The question is which biaxial strain in the (100) plane gives CoPtRuSi6 (Imm2) a mean nearest-neighbour distance of 2.352 Å, within 0.001 Å. It was answered by calculations with PBE in VASP. Calculations are available only at the following settings: -0.75, 0, +0.75 and +1.5 %.

The search begins at -0.75 %, which gives 2.336 Å. The value so far is too low. Since stretching a crystal usually moves its atoms apart, the next setting to try is +0.75 %, which gives 2.352 Å. That is close enough to the target of 2.352 Å, and the search ends.